Search for a specified surface energy among films with (11-20) faces

This memo describes a search among 11 films with (11-20) faces for one with a surface energy of 2.2 J/m², within 0.1 J/m². Candidates are calculated one by one with PET-MAD-S 1.6 in UPET. Values of the mean nearest-neighbour distance from earlier calculations are available for all candidates and are tabulated below.

| candidate | crystal structure | film | mean nearest-neighbour distance (Å) |
|---|---|---|---|
| VWN2(11-20) | P-6m2 | 5.7 Å | 2.0096 |
| AlIn3P4(11-20) | P3m1 | 6.1 Å | 2.4496 |
| Sc2InN3(11-20) | P3m1 | 5.2 Å | 2.0474 |
| Ge3Pb(11-20) | P3m1 | 10.5 Å | 2.5664 |
| In3Sb2P(11-20) | P3m1 | 4.5 Å | 2.6473 |
| MgZn3CdSe5(11-20) | R3m | 6.1 Å | 2.4355 |
| ZrHf(11-20) | WC type | 7.9 Å | 3.0737 |
| InPb(11-20) | R-3m | 3.5 Å | 3.0838 |
| ScInN2(11-20) | R-3m | 6.6 Å | 2.1144 |
| GeSnTeS(11-20) | R3m | 8.3 Å | 2.6037 |
| NbN(11-20) | WC type | 4.4 Å | 2.1133 |

Among films with (11-20) faces, a larger mean nearest-neighbour distance has in earlier results mostly gone with a lower surface energy. The choice of candidates is guided accordingly. The search begins with ZrHf(11-20). Its surface energy is calculated as 2.0 J/m². Since the result falls short of the target, the next candidate should have a smaller mean nearest-neighbour distance. This is GeSnTeS(11-20) (2.6037 Å), which gives 0.3 J/m². Against the expected tendency, GeSnTeS(11-20) gives a result further from the target. The mean nearest-neighbour distance evidently does not determine the outcome on its own, and the search proceeds. To raise the result, the next crystal has a smaller mean nearest-neighbour distance: VWN2(11-20), at 2.0096 Å. Its calculation gives 2.9 J/m². A straight line through the last two results puts the target at a mean nearest-neighbour distance of about 2.1695 Å. Of the remaining candidates, ScInN2(11-20) comes nearest (2.1144 Å), and it gives 2.2 J/m². This is the crystal in question, and no further candidates are examined.